## A target minimum direct gap among crystals that contain hafnium

Using the unnamed code with rVV10, we calculate the minimum direct gap of 12 crystals that contain hafnium one at a time until one comes within 0.07 eV of 0.89 eV. From earlier calculations, we have the following values of formation energy for the candidates.

<table>
<tr><th>candidate</th><th>structure</th><th>formation energy (eV/atom)</th></tr>
<tr><td>HfSi2GeO8</td><td>Pmm2</td><td>-2.37</td></tr>
<tr><td>Hf3Se2S4</td><td>P-3m1</td><td>-1.56</td></tr>
<tr><td>Zr2Hf3SeS9</td><td>Cm</td><td>-1.66</td></tr>
<tr><td>ZrHfSe2S2</td><td>P3m1</td><td>-1.50</td></tr>
<tr><td>HfSe2</td><td>R-3m</td><td>-1.27</td></tr>
<tr><td>Sr2HfSnO6</td><td>P4/mmm</td><td>-2.95</td></tr>
<tr><td>Zr2Hf3Se7S3</td><td>P3m1</td><td>-1.41</td></tr>
<tr><td>HfTa2GeO8</td><td>Pmm2</td><td>-2.68</td></tr>
<tr><td>MgHfGe2O5</td><td>P3m1</td><td>-2.11</td></tr>
<tr><td>HfZnGe2O5</td><td>P3m1</td><td>-1.86</td></tr>
<tr><td>HfTiO6</td><td>Pm</td><td>-2.39</td></tr>
<tr><td>Ba3HfTi2O9</td><td>Cmm2</td><td>-3.42</td></tr>
</table>

Looking at earlier results for crystals that contain hafnium, a higher formation energy usually comes with a smaller minimum direct gap. The search makes use of this.

Our first calculation, for HfSi2GeO8, yields 2.64 eV. Too high, so a higher formation energy is called for. The next choice is Zr2Hf3Se7S3, at -1.41 eV/atom, and it yields 0.94 eV. So this crystal is the one sought, found in two runs.